Finding the pressure at which Co4Si3Ge (R3) reaches a target volume per atom

We sought the pressure at which the volume per atom of Co4Si3Ge (R3) reaches 10.7 Å³, within 0.1 Å³, using PBE calculations in CP2K. Runs can be carried out only at 0, 3, 6 and 12 GPa, with no intermediate settings.

At 0 GPa, the initial run returns 11.3 Å³.

It is known that pressure lowers the volume per atom. As the value reached so far is too high, the search moves to the side this points to, where 6 GPa gives 11.0 Å³.

The linear estimate based on the last two runs is about 12.0 GPa, and the closest setting that can be used, 12 GPa, gives 10.7 Å³.

With this result inside the tolerance, the search stops, having taken three runs in total.